At what biaxial strain in the (0001) plane does WSe2 (P6_3/mmc) reach a minimum direct gap of 1.42 eV, within 0.02 eV? Calculations with PBE+D3(BJ) in VASP 6.6.1 can answer that, as follows. The set of settings is fixed at -1.2, 0, +1.2 and +2.4 %, and runs outside that set are not possible.

I started at 0 %, which gives 1.56 eV. This is too high. One run does not show which direction to move in, so the second run is at +1.2 %, giving 1.42 eV. That counts as a match for the target, and the search is finished after two runs.